# Identifying a candidate with the required mean nearest-neighbour distance among crystals of space group P-3m1

The aim is to find which of 11 crystals of space group P-3m1 has a mean nearest-neighbour distance of 2.5068 Å, to within 0.0200 Å. The mean nearest-neighbour distance is calculated for one candidate at a time with rev-vdW-DF2 in CP2K. The candidates, with their previously known mean atomic masses, are these:

```
candidate,mean atomic mass (u)
Rb2PtF6,53
Ti3C2,34
ZrSeS,67
TiSeS,53
Ba2Bi2Se5,121
Ba2ZrTiS6,61
HfSeS,97
Hf2TeSe3,120
W2Se3S,106
Ta2NbC3,82
In3Pd2,111
```

Previous results show a tendency, within crystals of space group P-3m1, for a higher mean atomic mass to go with a larger mean nearest-neighbour distance. This informs the order in which candidates are examined.

First to be calculated is Hf2TeSe3, with a mean nearest-neighbour distance of 2.7200 Å. This is too high, so a crystal with a lower mean atomic mass comes next: HfSeS, whose mean atomic mass is 97 u. It gives 2.6124 Å. Drawing a straight line through the two latest results gives a mean atomic mass of about 74 u. ZrSeS, with 67 u, is the nearest of those remaining and gives 2.6152 Å. The result for ZrSeS moved away from the target, against the rule of thumb, so the mean atomic mass is evidently not the only factor. The search continues. With the value above the target, a candidate with a lower mean atomic mass is needed, and TiSeS (53 u) gives 2.5111 Å. This crystal is therefore the one being looked for.